Question: which biaxial strain in the (001) plane gives Y3In5N8 (Cmm2) a minimum direct gap of 1.966 eV, to within 0.030 eV? Runs with GPAW 26.7.0 at the HSE06@PBE level settle it. Relaxation of the structures was done earlier with LDA. Runs are available only at -2.4, -1.2, 0, +1.2 and +2.4 %.

The first run, at 0 %, gives 2.075 eV.
That is too high, and one run does not show which way to go, so a second run follows at +2.4 %. It gives 1.716 eV.
From a straight line through the last two runs, the estimate is +0.7 %. The run at +1.2 %, nearest to it, gives 1.904 eV.
Between the neighbouring settings 0 % and +1.2 % the result passes 1.966 eV, but neither lies within tolerance. The best available is +1.2 %, giving 1.904 eV. A linear estimate places the target at about +0.8 %.